Goal: a heat capacity at 300 K of 21.75 J/(K·mol of atoms), within 0.08 J/(K·mol of atoms), among 11 crystals of space group I-4 that contain sulfur. Candidates are calculated singly with PET-OMAD-S in UPET.

The table below lists the mean atomic mass of every candidate, known beforehand.

\begin{tabular}{lr}
\hline
candidate & mean atomic mass (u) \\
\hline
AlPS4 & 31 \\
HfSnS4 & 71 \\
Al2CdS4 & 42 \\
Al2CuAgS4 & 44 \\
Ga2CdS4 & 54 \\
In2CdS4 & 67 \\
AlGaCdS4 & 48 \\
TiSnS4 & 49 \\
Ga2HgS4 & 67 \\
AlGaHgS4 & 61 \\
BeSO4 & 18 \\
\hline
\end{tabular}

For crystals of space group I-4 that contain sulfur, earlier results link mean atomic mass and heat capacity at 300 K: where the mean atomic mass is higher, the heat capacity at 300 K is mostly higher. This trend guides the choice.

First comes AlGaCdS4, whose heat capacity at 300 K is 22.15 J/(K·mol of atoms). The result is too high. With a lower mean atomic mass of 44 u, Al2CuAgS4 is next and gives 21.95 J/(K·mol of atoms). A straight line through the last two points reaches the target at a mean atomic mass near 40 u. Closest among the rest is Al2CdS4, with 42 u, giving 21.70 J/(K·mol of atoms). That meets the tolerance. The search ends here after three runs.